## Finding the thickness of a film with (100) faces that gives GeO2 (rutile) a chosen minimum direct gap

At which thickness of a film with (100) faces does the minimum direct gap of GeO2 (rutile) come to 2.077 eV, within 0.040 eV? This is answered with calculations using PBEsol in SIESTA. Before these calculations, the structures were relaxed with a different method, r2SCAN. At settings other than 4.4, 6.6, 8.9 and 11.1 Å, no runs could be done.

A first run at 6.6 Å results in 2.316 eV. Too high so far, and with only one run the direction is not known. A second run at 11.1 Å gives 1.937 eV. The target lies between the results at 6.6 Å and 11.1 Å, so the next run is at 8.9 Å, between them. It gives 2.097 eV. This is within the tolerance, so the search ended after three runs.